# Looking among crystals of space group Cmcm for a given density

We want to find, among 8 crystals of space group Cmcm, a crystal whose density is 4.3 g/cm³, allowing 0.1 g/cm³. The density is calculated for one candidate after another with PET-OMAD-S in UPET 0.3.1.

The table below lists the known mean atomic mass of each candidate.

```
candidate  mean atomic mass (u)
BaPd                        122
CaGa                         55
MoO3                         36
Y3NbO7                       43
YAlGe                        63
CuSe                         71
SrRuO3                       47
TiSi                         38
```

For crystals of space group Cmcm, earlier results suggest that where the mean atomic mass is higher, the density is mostly higher as well. That points us toward the next candidate.

First we calculate YAlGe and obtain 5.3 g/cm³. We are above the target, so we move to a lower mean atomic mass and take TiSi (38 u). The result is 4.3 g/cm³. This is the crystal we were looking for, and the search ends here.